Among 11 crystals of 5 elements, we seek one whose effective electron mass is 0.160 mₑ within 0.010 mₑ, calculating candidates one by one with mBJ in VASP. All structures were first relaxed with r2SCAN and then used for these calculations. Values of the band gap, known from earlier calculations, are given for each candidate in the table below.

| candidate | band gap (eV) |
|---|---|
| Al5In3Sb3As2P3 (Pm) | 0.73 |
| AlInCdTe2S2 (C2) | 2.04 |
| ZnCdSiGeO6 (Pc) | 3.96 |
| Mg2GaAgSe2S2 (Pmn2_1) | 2.97 |
| ZrSiGeSnO8 (Pmmm) | 2.71 |
| Zn3CdTeSeS2 (Cm) | 1.75 |
| HfIn4Si2GeO14 (Cm) | 4.65 |
| NaCdAgSiS4 (I-4) | 2.83 |
| BaSr2Sn4PbO12 (I4/mmm) | 2.66 |
| Ba3SrTaNbO9 (P3m1) | 4.07 |
| Zn3CdSi2Ge2O12 (P1) | 4.24 |

For crystals of 5 elements, earlier results link a larger band gap with a larger effective electron mass in most cases, which indicates where to look next.

The first candidate is Zn3CdSi2Ge2O12, with an effective electron mass of 0.363 mₑ. A value that is too high calls for a smaller band gap, so Mg2GaAgSe2S2, whose band gap is 2.97 eV, is calculated next, giving 0.279 mₑ. Following a straight line through the two latest results, the target lies at a band gap near 1.17 eV, so Al5In3Sb3As2P3 (0.73 eV), the nearest remaining candidate, is tried and gives 0.163 mₑ. This is the crystal sought, and the search ends.